Which of 15 crystals that contain ruthenium has a maximum zone-centre phonon frequency without LO shift of 757.05 cm⁻¹, within 20.00 cm⁻¹? To answer this, the candidates are calculated one at a time with PET-OMat-S in UPET 0.3.1. For each candidate, the mean nearest-neighbour distance is already known from earlier calculations. The following table gives these values.

```
candidate              mean nearest-neighbour distance (Å)
TiNb5Ru7W (Amm2)                                    2.6467
TaAlAgRu (I-4m2)                                    2.7077
Li3Ni3RuO8 (R-3m)                                   1.9907
Ru4SiGe (P-6m2)                                     2.5016
YRu2Si2 (I4/mmm)                                    2.5364
Ti3AlRu2 (P4/mmm)                                   2.6670
TiRuCN (P3m1)                                       2.0333
TaV4RuO12 (Cmmm)                                    1.9516
La2ScRuO6 (P4/mmm)                                  2.1701
PdRuGe (half-Heusler)                               2.5116
Al2CuRu (Cmme)                                      2.5600
Ce2Pt3Ru3B4 (P6/mmm)                                2.2922
TaRuC2 (P4/mmm)                                     2.2005
FeRuBi2O6 (R3)                                      2.0998
NiPtRu3Si5 (P4mm)                                   2.5241
```

Earlier results for crystals that contain ruthenium show that those with a larger mean nearest-neighbour distance mostly have a lower maximum zone-centre phonon frequency without LO shift. This guides the choice. The first calculation is for Ce2Pt3Ru3B4. Its maximum zone-centre phonon frequency without LO shift is 657.54 cm⁻¹. Since this is too low, La2ScRuO6 is chosen next. Its mean nearest-neighbour distance, 2.1701 Å, is smaller. It gives 745.17 cm⁻¹. This crystal fits. Two runs were made in all.